**Screening crystals of space group I4/mcm for a target density**

Problem: which of 13 crystals of space group I4/mcm has a density of 4.15 g/cm³, within 0.20 g/cm³? The density is calculated for one candidate at a time with MACE-MPA-0+D3(BJ) in MACE. The candidates, with their known mean atomic mass, are:

```json
[
  {"candidate": "SrTiO3", "mean atomic mass (u)": 37},
  {"candidate": "SrSnO3", "mean atomic mass (u)": 51},
  {"candidate": "ScInO3", "mean atomic mass (u)": 42},
  {"candidate": "LuScO3", "mean atomic mass (u)": 54},
  {"candidate": "LaAlO3", "mean atomic mass (u)": 43},
  {"candidate": "LaLuO3", "mean atomic mass (u)": 72},
  {"candidate": "LaScO3", "mean atomic mass (u)": 46},
  {"candidate": "SrHfO3", "mean atomic mass (u)": 63},
  {"candidate": "CaZrO3", "mean atomic mass (u)": 36},
  {"candidate": "KHF2", "mean atomic mass (u)": 20},
  {"candidate": "ScGaO3", "mean atomic mass (u)": 33},
  {"candidate": "LuYO3", "mean atomic mass (u)": 62},
  {"candidate": "PbTiO3", "mean atomic mass (u)": 61}
]
```

Here we rely on earlier results for crystals of space group I4/mcm, in which a higher mean atomic mass mostly goes together with a higher density.

The first candidate is LuScO3, whose density comes out as 6.76 g/cm³.

Too high, then. Next is ScGaO3, whose mean atomic mass of 33 u is lower, and it yields 5.19 g/cm³.

To bring the result down, the search picks a crystal with a lower mean atomic mass: KHF2 (20 u). It gives 2.33 g/cm³.

Taken together, the results so far and the rule that guided the search place the wanted crystal at a mean atomic mass between 20 u and 33 u. None of the untried candidates falls in that interval, so the search ends here without a match. The closest result was that of ScGaO3, at 5.19 g/cm³.